This search covers 10 elemental crystals. The goal is a maximum zone-centre phonon frequency without LO shift of 99.53 cm⁻¹, within 6.00 cm⁻¹. Candidates are calculated one at a time with rev-vdW-DF2 in CP2K. We start from known values. The table shows the mean nearest-neighbour distance of each candidate, taken from earlier calculations.

| candidate | structure | mean nearest-neighbour distance (Å) |
|---|---|---|
| Ti | hcp | 2.8585 |
| Sn | diamond | 2.8919 |
| Pb | diamond | 3.0345 |
| Ru | hcp | 2.6503 |
| Nb | P6/mmm | 2.6770 |
| Zr | P6/mmm | 2.9861 |
| In | hcp | 3.3565 |
| Si | I4_1/amd | 2.4987 |
| Ti | P6/mmm | 2.6878 |
| Ge | P6_3/mmc | 2.5014 |

We know something about elemental crystals from earlier results. When their mean nearest-neighbour distance rises, their maximum zone-centre phonon frequency without LO shift mostly falls. So a candidate with a larger mean nearest-neighbour distance likely has a lower maximum zone-centre phonon frequency without LO shift. We start with Ti (hcp). The result is 183.12 cm⁻¹. We are above the target. Next is Pb, with a larger mean nearest-neighbour distance of 3.0345 Å. Its result is 103.12 cm⁻¹. The result is close enough to the target. This crystal is the answer.